## Which pressure brings VAl3 (I4/mmm) to the wanted lattice parameter c

At which pressure does VAl3 (I4/mmm) reach a lattice parameter c of 8.125 Å, within 0.010 Å? I worked this out with r2SCAN calculations in the unnamed code. Runs are possible at 0, 3, 6 and 12 GPa and at no setting in between.

The run at 0 GPa came first, with 8.240 Å. With the current value too high, and given that pressure usually shortens the lattice parameters, the sensible next step was 3 GPa. It produced 8.180 Å.

From a linear estimate through the last two runs, the target should be at about 5.7 GPa. At 6 GPa, the nearest available setting, the result was 8.124 Å. With that, the target of 8.125 Å is met within the tolerance, and the search is done.